# A crystal with a set effective electron mass, chosen from crystals of space group R-3m

The task is to find, among 11 crystals of space group R-3m, a crystal whose effective electron mass lies within 0.010 mₑ of 0.533 mₑ. Candidates are calculated one after the other with r2SCAN in the unnamed code.

The following table lists the band gap of each candidate, taken from earlier calculations.

```
candidate  band gap (eV)
LaY4N5               0.5
Sc3AlN4              0.6
GaIn4N5              0.7
YSc2Ga2N5            1.4
K4BrCl3              5.2
Y4InN5               1.1
NaLuS2               2.7
Al4InN5              3.6
Cs2Sn2O3             1.3
LiAuCl2              1.3
BaHgSe2              2.2
```

In earlier results for crystals of space group R-3m, a larger effective electron mass is mostly found together with a larger band gap. This helps in picking the next candidate. The first result is that of LaY4N5: 0.214 mₑ. With the value too low, a candidate with a larger band gap follows. Al4InN5, whose band gap is 3.6 eV, gives 0.530 mₑ. The search ends here, as this crystal is the one that was looked for.